**Search over pressure for a chosen change in volume per atom of TaBe2 (cubic Laves)**

The target is a change in volume per atom of -4.571 % for TaBe2 (cubic Laves), with a tolerance of 0.200 %. The setting varied is the pressure. Each run uses r2SCAN in the unnamed plane-wave code. Calculations are available only at 3, 6, 9 and 12 GPa.

The search starts at 12 GPa. The result is -6.023 %. The first run used an extreme setting. Its value was too low. Only settings on one side remain. The next run uses 6 GPa. It gives -3.218 %.

The last two runs define a straight line. It meets the target at about 8.9 GPa. The next run is at 9 GPa, the nearest available setting, and gives -4.669 %. This value is close enough to the target. The search is complete.